The task is to find the share of Li replaced by Na at which the band gap of LiF (rock salt) reaches 7.577 eV, within 0.300 eV. We answer this with PBEsol calculations in ABINIT. Calculations are limited to this set: 0, 12.5, 62.5, 75 and 100 %.

We start at 62.5 % and get 6.801 eV. That is too low. One run does not tell us which way to go, so we make a second run at 75 %, which gives 6.573 eV. A straight line through the last two runs reaches the target at about 20 %. The nearest setting available is 12.5 %, which gives 8.434 eV. No available setting hits the target. The settings 12.5 % and 62.5 % are neighbours, and 7.577 eV falls between their results without either coming close enough. The best we have is 62.5 %, which gives 6.801 eV. Interpolating linearly between them, the target would be reached at about 39 %.